The task is to find the share of I replaced by Br at which CsSnI3 (cubic perovskite) has a mean nearest-neighbour distance of 3.2287 Å. A deviation of 0.0100 Å is allowed. Each run is a calculation with PBEsol, done in GPAW 26.7.0. A calculation is possible at 0, 33.3, 66.7 and 100 %, but at no other setting.

We start at 100 %. The result is 3.1294 Å. Step 2. The value from the first run is too low. That run used an end setting, so all remaining settings lie on one side of it. We take 66.7 % next. The result is 3.1688 Å.

The direction was right. The step was too small. A run at 33.3 % gives 3.2306 Å. The target of 3.2287 Å is reached within the tolerance. The search ends after three runs. If we interpolate between the runs, the value 3.2287 Å lies at about 34.3 %.